### Finding the biaxial strain in the plane normal to [001] at which ZrS2 (CdI2 type) reaches the wanted volume per atom

Using PBE+D3(BJ) in the unnamed code, we search for the biaxial strain in the plane normal to [001] at which the volume per atom of ZrS2 (CdI2 type) equals 23.50 Å³ within 0.07 Å³. The available settings are limited to 0, +0.15, +4.46 and +4.99 %.

Run 1 at 0 % gives 21.81 Å³.

The value so far is too low. Since stretching a crystal usually gives it more volume, the next run used +0.15 %, which gave 21.87 Å³.

A straight line through the last two results meets the target at about +4.22 %, so we run at the nearest available setting, +4.46 %, and get 23.32 Å³.

By a straight line through the last two points, the target lies near +5.00 %. At +4.99 %, the closest available, the result is 23.49 Å³.

The result meets the target of 23.50 Å³ within tolerance, and the search is complete.